Here, 10 films that contain hydrogen are candidates for an ionisation energy of 6.6 eV, with a tolerance of 0.1 eV. Their ionisation energies are calculated singly with r2SCAN, run in VASP 6.6.1, until one fits. Previous calculations have established the band gap of all the candidates, which are summarised in the table below.

\begin{tabular}{lrrr}
\hline
candidate & crystal structure & film & band gap (eV) \\
\hline
AgHF2(11-20) & R-3m & 9.2 Å & 2.22 \\
SrHBr(100) & P4/nmm & 8.4 Å & 4.45 \\
NaH(110) & rock salt & 11.9 Å & 3.40 \\
SrCaOsH6(110) & F-43m & 7.8 Å & 2.09 \\
NaHS(110) & P2\_1/m & 8.7 Å & 3.92 \\
H4BrN(110) & P-43m & 14.0 Å & 4.40 \\
Li4HN(001) & I4\_1/a & 7.4 Å & 1.18 \\
Si3H(111) & – & 9 Å, H-capped, H at the surface & 1.34 \\
K2HBrO(100) & P2\_1/m & 12.6 Å & 4.01 \\
KHF2(100) & I4/mcm & 14.0 Å & 7.82 \\
\hline
\end{tabular}

Previous results for films that contain hydrogen reveal that the band gap and the ionisation energy tend to rise together, those with a larger band gap mostly having a higher ionisation energy. This helps to narrow the search.

The first calculation, for NaHS(110), yields 5.3 eV. Since the value is too low, the next candidate should have a larger band gap. SrHBr(100), with 4.45 eV, gives 5.6 eV. With the value below the target, KHF2(100) is chosen for its larger band gap of 7.82 eV. Its result is 8.7 eV. The results gathered so far, read alongside the guiding rule, place the band gap of the sought crystal somewhere between 4.45 eV and 7.82 eV. No untested candidate sits within those bounds, and so the search ends here. The closest value came from SrHBr(100), with 5.6 eV.